Runs in the unnamed plane-wave code with PBEsol are used to find the thickness of a film with (010) faces at which the ionisation energy of NbAlO4 (Pnc2) comes to 8.708 eV, to within 0.070 eV. The choice is restricted to 4.6, 6.9, 9.2 and 11.5 Å.

The search begins at 9.2 Å, which gives 7.306 eV. The value is below the target. With only one run the direction is unclear, so 4.6 Å is tried next, giving 8.753 eV. This lies close enough to the target of 8.708 eV, and the search stops after two runs.